Here the question is which of 13 crystals of space group C2 reaches a band gap of 1.33 eV, give or take 0.20 eV. The band gap is computed for one candidate at a time, with WC in GPAW. The atomic positions and cell shapes had already been relaxed with PBE, not with the method used for these calculations.

The mean atomic mass of each candidate is already known and is listed below.

| candidate | mean atomic mass (u) |
|---|---|
| Nb4As3P | 78.4 |
| Si3GeO8 | 23.7 |
| Al5Sb2P3 | 47.1 |
| Si3SnO8 | 27.6 |
| ZrSiO4 | 30.6 |
| Sc4AlInN6 | 33.8 |
| SnSiO4 | 35.1 |
| TiSi3O8 | 21.7 |
| MgHg3Ge2Se8 | 100.2 |
| Al5Sb2As3 | 60.3 |
| Si2GeO6 | 25.0 |
| Si4GeSnO12 | 27.5 |
| KLiTaNbO6 | 41.6 |

For crystals of space group C2, earlier results suggest that the band gap is mostly smaller where the mean atomic mass is higher. We use this as a guide. We start with KLiTaNbO6, which gives 3.66 eV. This is too high, so we move to a crystal with a higher mean atomic mass: Nb4As3P, with 78.4 u. It gives 0.00 eV. We next take Al5Sb2As3, whose mean atomic mass of 60.3 u is closest to the linear estimate of 65.0 u from the last two results. It gives 1.21 eV. This matches the target of 1.33 eV within the tolerance, so this crystal is the one we were looking for, found after three runs.